Here the task is to find, among 8 crystals of space group P-4m2, a crystal whose cohesive energy is 2.204 eV/atom, with a tolerance of 0.050 eV/atom. Each candidate is calculated separately with Hartree-Fock, running VASP. The geometries used here come from an earlier relaxation with r2SCAN, which is a different method. The following table gives the mean atomic mass of the candidates, which is known beforehand.

| candidate | mean atomic mass (u) |
|---|---|
| GaAgSe2 | 83.88 |
| MgZnO2 | 30.42 |
| CaZnO2 | 34.36 |
| ZnCdO2 | 52.45 |
| InAlN2 | 42.45 |
| AlAgSe2 | 73.20 |
| In2AsP | 83.88 |
| HgZnTe2 | 130.29 |

Earlier results for crystals of space group P-4m2 show that those with a higher mean atomic mass mostly have a lower cohesive energy. I use this to guide my choice.

Starting with MgZnO2, I get 2.902 eV/atom. The result is too high. The next candidate should have a higher mean atomic mass, so I take AlAgSe2, with 73.20 u, and obtain 2.191 eV/atom. The result lies within the tolerance of the target, which makes this the crystal I wanted.